Task for YbNiSb (half-Heusler): tune the biaxial strain in the (001) plane until the density hits 9.65 g/cm³, within 0.04 g/cm³. All runs use PBEsol in VASP. The only settings we can calculate are -1.2, 0, +1.2 and +2.4 %.

The run at 0 % gives 9.57 g/cm³. The current value is too low. Because stretching a crystal usually lowers its density, the search continues with -1.2 % and gets 9.75 g/cm³. The search ends here without a setting that fits. Results for -1.2 % and 0 % lie on either side of 9.65 g/cm³, and neither is close enough. Of the two, 0 % is closest, giving 9.57 g/cm³. Interpolating linearly between them gives about -0.5 %.